The question here is what biaxial strain in the (010) plane brings the mean nearest-neighbour distance of Mg6SiGeSn (Imm2) to 2.7968 Å, to within 0.0010 Å. Calculations with PBE in VASP 6.6.1 answer it. Calculations were possible at 0, +0.8, +1.6 and +2.4 %, and at no other settings.

First run at +2.4 %: 2.8150 Å.

Stretching a crystal usually moves its atoms apart. Given that the value is too high, +0.8 % is the sensible next setting, and it gives 2.7963 Å. That meets the target of 2.7968 Å within the tolerance. The search is finished.